This memo covers a search through 12 crystals that contain aluminium for a mean nearest-neighbour distance of 1.862 Å, with a tolerance of 0.020 Å. I run MACE-MPA-0 calculations in MACE 0.3.16 on one candidate at a time.

For each candidate I already have the mean atomic mass:

```
candidate     structure  mean atomic mass (u)
Al2GaSb3          I-4m2                  81.5
ScAlGa2In2N6         Cm                  43.8
AlGa2AsP4         P-4m2                  45.7
Al2CoAg            P3m1                  55.2
Sc2TiAlO6           R32                  26.1
AlRuBi2O6          C2/m                  64.2
Al2CoIr          P4/mmm                  76.3
Al3In2P5            R3m                  46.5
TiAl8CoNi4         P2/m                  39.8
Al2InAsP2          P3m1                  50.9
Al2GaInP4           R3m                  45.3
GdAl8Fe4         I4/mmm                  45.9
```

My choice follows a trend from earlier results for crystals that contain aluminium: a higher mean atomic mass mostly means a larger mean nearest-neighbour distance. First run: TiAl8CoNi4, giving 2.450 Å. That is too high, so the next candidate should have a lower mean atomic mass. I chose Sc2TiAlO6, whose mean atomic mass is 26.1 u. It gives 1.870 Å. That matches the target of 1.862 Å, and the search ends after two runs.